# Which of the crystals of space group P-3m1 has the wanted minimum optical phonon frequency

The task is to find, among 10 crystals of space group P-3m1, one with a minimum optical phonon frequency of 120.96 cm⁻¹, give or take 3.00 cm⁻¹. Each candidate is calculated in turn with GFN1-xTB in tblite. Each candidate's bulk modulus is already known from past calculations. The table gathers them in one place.

| candidate | bulk modulus (GPa) |
|---|---|
| V3WC4 | 195 |
| LiW3S6 | 73 |
| Ag3Br2Cl | 56 |
| LiMo3S6 | 56 |
| Al3AsP2 | 88 |
| Ge3C | 99 |
| Cu3IBr2 | 68 |
| Ti3CN2 | 245 |
| SiSn | 56 |
| Ag3IBr2 | 55 |

Past calculations on crystals of space group P-3m1 point to a trend. A higher bulk modulus mostly comes with a higher minimum optical phonon frequency. This guides the choice of candidates.

The search opens with Cu3IBr2. Its minimum optical phonon frequency is 48.18 cm⁻¹. The result falls short. We turn to a crystal with a higher bulk modulus: V3WC4, at 195 GPa. Its result is 90.08 cm⁻¹. The result is too low. The next pick is Ti3CN2, with a higher bulk modulus of 245 GPa. It returns 121.34 cm⁻¹. The result for Ti3CN2 is 121.34 cm⁻¹, which meets the target of 120.96 cm⁻¹. The search needed three runs.